# Looking through crystals that contain antimony for a given volume per atom

The goal is a volume per atom of 31.3 Å³, within 0.3 Å³, found among 11 crystals that contain antimony. The volume per atom of each candidate is calculated in turn with PBE+D3(BJ) in CP2K. Already known for all candidates is the mean atomic mass, listed below.

| candidate | mean atomic mass (u) |
|---|---|
| GaBSbAs (Pmm2) | 69 |
| InBSbAs (R3m) | 81 |
| AlB3Sb4 (P-6m2) | 68 |
| GaAlSb2 (R-3m) | 85 |
| BiSbTe2Se (C2/m) | 133 |
| Sr4BiSb (Cmcm) | 114 |
| In2SbP (P-4m2) | 96 |
| In4SbAs2P (Pmm2) | 95 |
| Sb2Te2Se (R-3m) | 116 |
| Ga3InSb2As2 (Amm2) | 90 |
| Ga2In2Sb3As (R3m) | 101 |

In earlier results for crystals that contain antimony, the volume per atom was mostly larger where the mean atomic mass was higher. This helps decide which candidate to try.

The first candidate is Ga3InSb2As2. Its volume per atom comes out at 27.6 Å³. That is too low, so next is a crystal with a higher mean atomic mass. This is Ga2In2Sb3As, at 101 u, and it gives 30.6 Å³. The last result sits below the target. Next comes Sb2Te2Se, with its higher mean atomic mass of 116 u, and it gives 30.3 Å³. The rule of thumb fails for Sb2Te2Se, whose result moved away from the target. The mean atomic mass is clearly not the whole story. Since the result is too low, we turn to BiSbTe2Se, which has a higher mean atomic mass (133 u). It gives 31.3 Å³. Found it after four runs. The search ends.